Finding the pressure that gives LaSi (Pnma) a chosen lattice parameter b

For LaSi (Pnma), we search for the pressure that brings the lattice parameter b to 3.9418 Å, accepting any result within 0.0040 Å. All runs use PBEsol in VASP 6.6.1. Runs are available at 0, 1, 2, 3 and 4 GPa and at no other settings.

At 0 GPa, the starting point, the calculation yields 3.9612 Å.

The value obtained so far is too high. Since pressure usually shortens the lattice parameters, the next run uses 2 GPa, which gives 3.9247 Å.

At 1 GPa, the available setting closest to the linear estimate of 1.1 GPa from the last two runs, the result is 3.9422 Å.

That is within the tolerance, and the search stops here, after three runs in total.

The following table gathers the runs described above, kept in the order in which they were done.

```
pressure (GPa)   b (Å)
0               3.9612
2               3.9247
1               3.9422
```